This search covers 10 crystals of space group R-3m. The target volume per atom is 10.0 Å³, within 0.8 Å³. Candidates are calculated one after the other with vdW-DF-cx in SIESTA. Each candidate's mean atomic mass is already available:

| candidate | mean atomic mass (u) |
|---|---|
| CdCl2 | 61 |
| TaNbC2 | 74 |
| MnBi2Te4 | 140 |
| NiRuSi4 | 45 |
| TlBiSe2 | 143 |
| ZrTa2Nb2N5 | 71 |
| AgBiSe2 | 119 |
| PtTe | 161 |
| ZnNi | 62 |
| LiAlO2 | 16 |

Earlier data on crystals of space group R-3m: mean atomic mass and volume per atom mostly rise together. So a higher mean atomic mass points to a larger volume per atom. This guides the selection.

MnBi2Te4 is calculated first. The volume per atom is 31.7 Å³.

The result is too high. Next is a crystal with a lower mean atomic mass: NiRuSi4, with 45 u. It gives 14.2 Å³.

A straight line through the last two results puts the target at a mean atomic mass of about 22 u. Of the candidates left, LiAlO2 comes nearest with 16 u, and it gives 8.3 Å³.

Result: no match found. The target was 10.0 Å³. The search rule and the completed runs place the expected mean atomic mass between 16 u and 45 u. None of the remaining candidates falls in that interval. Closest value: 8.3 Å³, for LiAlO2.